Selecting among crystals that contain oxygen by volume per atom

The aim was to identify which of 10 crystals that contain oxygen had a volume per atom of 13.9 Å³ within 0.2 Å³. Candidates were calculated one after the other with CHGNet 0.3.0+D3(BJ) in the chgnet package.

The following table contains the mean atomic mass of all candidates, which was known in advance.

| candidate | mean atomic mass (u) |
|---|---|
| SnO2 (I4_1/amd) | 50 |
| Y2TeO2 (I4/mmm) | 67 |
| Ga2O3 (R-3) | 37 |
| TiGeO4 (P-42_1m) | 31 |
| AlInO3 (Imma) | 38 |
| Sr2ZrTiO6 (P4/mmm) | 41 |
| MgZnO2 (Pmn2_1) | 30 |
| Ce2CdHgO6 (R32) | 69 |
| Al2O3 (C2/m) | 20 |
| ScInO3 (C2/m) | 42 |

Earlier results for crystals that contain oxygen showed that those with a higher mean atomic mass mostly had a larger volume per atom. This trend guided the choice of candidates.

1. The calculation for Ga2O3, the first candidate, yielded 10.3 Å³.
2. This result was too low, so a crystal with a higher mean atomic mass was taken next: SnO2, with 50 u, gave 14.0 Å³.

This crystal was accordingly the one sought, and no further candidates were examined after two runs.